We ask at which biaxial strain in the (0001) plane the density of TaAgN2 (R-3m) reaches 9.646 g/cm³, within 0.020 g/cm³, and answer with MACE-MPA-0 calculations in MACE 0.3.16. Runs are available at -1, 0, +1 and +2 % and at no other setting.

At 0 %, the first calculation yields 9.511 g/cm³.

With the value too low, the study turns to the side that the physics favours, because stretching a crystal usually lowers its density. It runs −1 % and obtains 9.648 g/cm³.

With this the search reaches 9.646 g/cm³ within the tolerance and stops.

Interpolating between the runs, we expect exactly 9.646 g/cm³ at about −0.99 %.